The problem is to find the strain along [110] under uniaxial stress at which the volume per atom of FeAl2O4 (spinel) reaches 9.94 Å³, within 0.01 Å³. Calculations with PBE in VASP are used to answer it. Only the settings -2, -1, 0, +1 and +2 % may be used for runs. Intermediate values are not accessible.

Starting at 0 %, we obtain 9.87 Å³. As the value found so far is too low and stretching a crystal usually gives it more volume, the search continues with +2 %. The result at this setting is 9.94 Å³. This agrees with the target within the tolerance, and the search concludes.